Minimum optical phonon frequency screening of crystals of space group P6_3/mmc that contain strontium

Goal: pick, from 9 crystals of space group P6_3/mmc that contain strontium, a crystal with a minimum optical phonon frequency of 28 cm⁻¹ within 2 cm⁻¹. The minimum optical phonon frequency comes from PBEsol runs in VASP 6.6.1, one candidate at a time. The following table gives the mean nearest-neighbour distance of the candidates, taken from earlier calculations.

```json
[
  {"candidate": "SrIn2P2", "mean nearest-neighbour distance (Å)": 2.705},
  {"candidate": "SrAlSn", "mean nearest-neighbour distance (Å)": 2.929},
  {"candidate": "SrCuN", "mean nearest-neighbour distance (Å)": 2.354},
  {"candidate": "SrIF", "mean nearest-neighbour distance (Å)": 2.779},
  {"candidate": "Sr", "mean nearest-neighbour distance (Å)": 4.177},
  {"candidate": "SrGaSn", "mean nearest-neighbour distance (Å)": 2.919},
  {"candidate": "SrLiP", "mean nearest-neighbour distance (Å)": 2.737},
  {"candidate": "SrMg2", "mean nearest-neighbour distance (Å)": 3.321},
  {"candidate": "SrInSn", "mean nearest-neighbour distance (Å)": 3.050}
]
```

Earlier results show a trend within crystals of space group P6_3/mmc that contain strontium. A larger mean nearest-neighbour distance mostly comes with a lower minimum optical phonon frequency, which points to the next candidate.

The first candidate is SrCuN, with a minimum optical phonon frequency of 103 cm⁻¹.

The result exceeds the target. We move to a larger mean nearest-neighbour distance and take SrMg2 (3.321 Å), which yields 63 cm⁻¹.

A straight line through the last two results puts the target at a mean nearest-neighbour distance of about 4.167 Å. The closest remaining candidate is Sr, at 4.177 Å, and it gives 29 cm⁻¹.

The result lies within the tolerance, so this is the crystal we look for, found after three runs.